My goal was to find, among 12 crystals of space group Pm that contain oxygen, one whose density comes to 6.21 g/cm³ within 0.20 g/cm³. I ran PBEsol calculations in VASP for one candidate at a time. I already had the mean atomic mass for all of them:

```
candidate,mean atomic mass (u)
ZnCd3Sn2O8,54.9
BaCaSn2O6,51.1
Mg2Ge3Sn3O8,46.9
Hf2SiGeO8,48.8
K2La2SiC3O12,30.6
Mg2Zn5CdO8,38.5
ZrTiSi2O8,26.9
Ca2TeSeO6,38.3
GdYH2O4,39.0
MgZn2HgO4,52.5
Pb2SeSO6,62.1
ZrWO5,50.7
```

Earlier results for crystals of space group Pm that contain oxygen show that those with a higher mean atomic mass mostly have a higher density, so I used that to guide my choice. First up was Pb2SeSO6, at 6.87 g/cm³. Too high. Next I took ZnCd3Sn2O8, whose mean atomic mass is lower (54.9 u), and got 7.42 g/cm³. ZnCd3Sn2O8 moved the result away from the target despite its mean atomic mass, which shows that mean atomic mass isn't the whole story. The search went on from there. Since we are above the target, we choose a crystal with a lower mean atomic mass. Mg2Ge3Sn3O8, at 46.9 u, gives 5.51 g/cm³. A linear estimate from the two latest results gives a mean atomic mass near 49.8 u. I picked ZrWO5, whose mean atomic mass of 50.7 u is closest, and found 6.15 g/cm³. So this one fits, and I did not need to look further.